I look among 10 crystals of three elements for one with an extinction coefficient at 193 nm of 1.16 within 0.07, calculating each candidate in turn with SCAN in VASP. The band gap of each candidate is known from earlier calculations and is listed below.

| candidate | band gap (eV) |
|---|---|
| Mg3Cd5Si4 (P-43m) | 0.00 |
| LiNbO3 (P4mm) | 2.24 |
| FeRuSi4 (P4/mmm) | 0.00 |
| SiSnAs2 (I-42d) | 0.00 |
| Ba3SnO4 (Amm2) | 1.98 |
| MgSiO3 (Cmcm) | 6.03 |
| MgCd7Si4 (P-43m) | 0.00 |
| NaNbO3 (P4mm) | 2.09 |
| Ca2GeO4 (I4/mmm) | 3.79 |
| ScB3N4 (P-43m) | 3.28 |

My choice was guided by earlier results for crystals of three elements. In these, a larger band gap mostly comes with a lower extinction coefficient at 193 nm. My first calculation is for Ca2GeO4 and gives 0.41. Since the value is below the target, I choose NaNbO3, whose band gap is smaller at 2.09 eV. Its result is 1.14. This is the crystal I was looking for.